The task is to determine the strain along [0001] under uniaxial stress that brings the volume per atom of Ag6AsPS6 (R3) to 20.21 Å³ ± 0.01 Å³, by calculations with PBEsol in VASP 6.6.1. The accessible settings are limited to -1.2, 0, +1.2 and +2.4 %.

The search begins at +2.4 %, which gives 20.44 Å³.

The current result is too high, and stretching a crystal usually gives it more volume. This points to 0 % as the next setting. The run there gives 20.31 Å³.

The last two runs, joined by a straight line, meet the target near -1.8 %. Of the available settings, -1.2 % is closest. It gives 20.21 Å³.

This meets the tolerance. The search is complete.

The following table summarises each run in turn, from first to last.

```
strain (%)  volume per atom (Å³)
2.4                        20.44
0                          20.31
-1.2                       20.21
```